Here is the question. Which of these 10 films with (11-20) faces has a surface energy of 0.20 J/m², within 0.03 J/m²? We calculate the surface energy one candidate at a time, with PET-MAD-S 1.6+D3(BJ) in UPET.

The table below lists the mean nearest-neighbour distance for each candidate. These values come from earlier calculations.

| candidate | crystal structure | film | mean nearest-neighbour distance (Å) |
|---|---|---|---|
| Zn3Se2S(11-20) | P3m1 | 6.0 Å | 2.33 |
| BaMgC2O6(11-20) | R-3m | 7.6 Å | 1.49 |
| ScInPN(11-20) | R3m | 3.8 Å | 2.13 |
| GaInN2(11-20) | P3m1 | 6.7 Å | 1.94 |
| Al3Ga2As5(11-20) | R3m | 8.1 Å | 2.43 |
| Ag2IBr(11-20) | R3m | 4.5 Å | 2.67 |
| CdHgTeS(11-20) | R3m | 8.7 Å | 2.58 |
| Al2PN(11-20) | P3m1 | 5.2 Å | 1.95 |
| KBrO3(11-20) | R3m | 11.9 Å | 1.88 |
| Zn4CdSe5(11-20) | R3m | 8.1 Å | 2.42 |

Earlier results give us a hint for films with (11-20) faces. Those with a larger mean nearest-neighbour distance mostly have a lower surface energy. We let this guide the choice. We start with Zn3Se2S(11-20). The result is 0.64 J/m². The result is too high, so the next mean nearest-neighbour distance should be larger. Ag2IBr(11-20) has 2.67 Å. It gives 0.20 J/m². Ag2IBr(11-20) meets the target. It gives 0.20 J/m². The search took two runs.